**Tuning the density of GeSnPb2 (P3m1) through the pressure**

This section searches for the pressure at which GeSnPb2 (P3m1) has a density of 7.663 g/cm³, within 0.030 g/cm³. The runs use LDA in SIESTA 5.4.2. Results are available for 0, 1, 2 and 3 GPa, and nowhere in between.

At 0 GPa, the starting run gives 7.385 g/cm³. It is known that pressure raises the density. With the current value too low, the next setting is 1 GPa, and it gives 7.565 g/cm³. A straight line through the last two runs reaches the target at about 1.5 GPa. The nearest available setting is 2 GPa, which gives 7.732 g/cm³. Between 1 GPa and 2 GPa, two neighbouring settings, the results bracket 7.663 g/cm³, but neither is within the tolerance. 2 GPa is the nearer of the pair and gives 7.732 g/cm³. Drawing a straight line between the two results suggests that the target would be reached at about 1.6 GPa.